# Dependence of the minimum direct gap of Ge2TeS (Cm) on strain along [100] under uniaxial stress

This section finds the strain along [100] under uniaxial stress giving Ge2TeS (Cm) a minimum direct gap of 1.06 eV, within 0.01 eV, using HSE06 calculations in PySCF. Crystal structures were relaxed with PBE before these calculations. The permitted settings are -2.4, -1.2, 0, +1.2 and +2.4 %. No other values can be requested.

Starting value: 0.99 eV at 0 %.
Since the result falls short of the target and one run cannot show the trend, +1.2 % is tried next. Result: 1.03 eV.
The last two runs, joined by a straight line, give an estimate of +2.1 %. At +2.4 %, the nearest setting available, the result is 1.06 eV.
That lies within the tolerance, so no further runs are made.